The goal is to find, among 15 crystals of four elements, one with a minimum direct gap of 2.60 eV ± 0.10 eV. Each candidate is calculated with LDA in Quantum ESPRESSO.

The volume per atom of each candidate is known from earlier calculations:

| candidate | structure | volume per atom (Å³) |
|---|---|---|
| La2TiRuO6 | Fm-3m | 11.67 |
| YScAlN3 | P3m1 | 10.98 |
| BaZrAl2O6 | P4/mmm | 10.18 |
| AlGa2InAs4 | I-42m | 23.34 |
| SrCaZr2O6 | Imm2 | 12.96 |
| RbLiPb2Cl6 | P4/mmm | 33.24 |
| ScAl2GaO6 | R3 | 9.32 |
| CdPbTeSe | P3m1 | 33.99 |
| Mg2TiGeO6 | R3 | 9.72 |
| HfTiPb2O6 | I4mm | 12.78 |
| Cs2CdSe2O6 | R-3m | 17.38 |
| BaLaAlO4 | I4mm | 13.09 |
| Sc2GaInO6 | R3 | 11.01 |
| Ba4SrSn5O15 | P4/mmm | 13.53 |
| ZnCd2HgS4 | P-4m2 | 22.67 |

In earlier results for crystals of four elements, the minimum direct gap is mostly smaller where the volume per atom is larger. The search relies on this within these crystals.

1. Starting with Ba4SrSn5O15, we obtain a minimum direct gap of 1.69 eV.
2. The value falls short. ScAl2GaO6, with a smaller volume per atom of 9.32 Å³, is tried next and gives 4.69 eV.
3. A straight line through the last two results puts the target at a volume per atom of about 12.25 Å³. Of the remaining candidates, HfTiPb2O6 comes nearest (12.78 Å³) and gives 2.58 eV.

This is the crystal the search was looking for.